Among 9 crystals of the Cu3Au type, the search looks for one whose elastic constant C11 comes to 298.23 GPa, give or take 10.00 GPa, calculating candidates one by one with PBEsol in VASP 6.6.1.

Each candidate's volume per atom has been calculated before, and those values are collected below.

| candidate | volume per atom (Å³) |
|---|---|
| TaAg3 | 17.14 |
| TiPt3 | 14.81 |
| Pd3Pb | 16.46 |
| BaIn3 | 29.61 |
| Co3Rh | 11.33 |
| YNi3 | 13.65 |
| NaCd3 | 22.03 |
| NaHg3 | 23.25 |
| NaZn3 | 16.96 |

In earlier calculations on crystals of the Cu3Au type, a larger volume per atom has mostly been accompanied by a lower elastic constant C11, which gives the search a sensible direction.

For BaIn3, the first crystal tried, the result is 61.73 GPa. The value lies below the target. A smaller volume per atom is needed, and TaAg3, with 17.14 Å³, gives 145.64 GPa. The result falls short, which calls for a crystal with a smaller volume per atom. The choice falls on Co3Rh, at 11.33 Å³, and the calculation gives 303.81 GPa. That falls inside the tolerance, so this is the crystal the search set out to find.